## Finding the biaxial strain in the (0001) plane that sets the maximum zone-centre phonon frequency without LO shift of SiGe3 (R3m)

Which biaxial strain in the (0001) plane brings the maximum zone-centre phonon frequency without LO shift of SiGe3 (R3m) to 393.3 cm⁻¹? We accept results within 0.8 cm⁻¹. Each run is done with UPET at the PET-OMat-S level. Runs are only possible at -2.25, -1.5, -0.75 and 0 %.

Starting point: 0 %. This gives 381.8 cm⁻¹.

The opening run used one end of the settings. Its value is below what we want. Only the settings on one side can help now. With -0.75 %, the result is 386.6 cm⁻¹.

The last two runs suggest, by a straight line, a setting of about -1.80 %. The closest we can use is -1.5 %. It gives 392.8 cm⁻¹.

This matches 393.3 cm⁻¹ within the tolerance. No further runs are needed.

The table below lists every run described above, in the order it was made.

```
strain (%)  max. phonon at Γ, no LO shift (cm⁻¹)
0                                          381.8
-0.75                                      386.6
-1.5                                       392.8
```